Which shear strain ε_xy brings Pt (fcc) to the target energy above the undeformed crystal?

Here we search for the shear strain ε_xy at which the energy above the undeformed crystal of Pt (fcc) equals 3.0 meV/atom to within 0.3 meV/atom, using PBE in the unnamed plane-wave code. Calculations are only available at the following settings: +0.29, +0.57, +0.86, +1.14, +1.43, +1.71 and +2 %.

We start at +1.71 %, which gives 4.2 meV/atom.
With the value too high at this point, the physics helps: the energy rises as the crystal is deformed further. Following that, the next setting is +0.86 %, which gave 1.0 meV/atom.
The target lies between the results at +0.86 % and +1.71 %, so we try +1.43 %, which lies between them. It gives 2.9 meV/atom.
That is within the tolerance, so the search stops here.

Here is a summary of all the runs above, listed in the order we ran them.

| strain (%) | energy above the undeformed crystal (meV/atom) |
|---|---|
| 1.71 | 4.2 |
| 0.86 | 1.0 |
| 1.43 | 2.9 |